Search among 10 crystals that contain oxygen for one with a mean nearest-neighbour distance of 2.220 Å, with a tolerance of 0.030 Å. The mean nearest-neighbour distance of each candidate is calculated in turn, with PBE+D3(BJ) in CP2K.

Known mean atomic mass for all candidates:

| candidate | structure | mean atomic mass (u) |
|---|---|---|
| Ca4SbPO | I4mm | 47.01 |
| LiNO2 | Imm2 | 13.24 |
| Ca2CuCl2O2 | I4/mmm | 35.23 |
| In2O3 | Ia-3 | 55.53 |
| LaAlO3 | cubic perovskite | 42.78 |
| Mg2P2O7 | C2/m | 20.23 |
| MgZnO2 | Pmn2_1 | 30.42 |
| SrCaGe2O6 | P4/mmm | 36.90 |
| K4Zn3CdO6 | P1 | 40.07 |
| HgO2 | Pa-3 | 77.53 |

Earlier results for crystals that contain oxygen show that those with a higher mean atomic mass mostly have a larger mean nearest-neighbour distance. This guides the choice among the candidates. For Ca2CuCl2O2, the first candidate, the calculated mean nearest-neighbour distance is 2.332 Å. Above target, so the next pick is Mg2P2O7, whose mean atomic mass, 20.23 u, is lower. Result: 1.638 Å. A linear estimate from the last two results places the target near a mean atomic mass of 32.81 u. The closest remaining candidate is MgZnO2 (30.42 u), which gives 1.987 Å. The search ends here with no match after three runs. Going by the results so far and the rule that guided the search, the wanted crystal should have a mean atomic mass between 30.42 u and 35.23 u, but none of the untried candidates falls in that range. The closest result was for Ca2CuCl2O2, at 2.332 Å.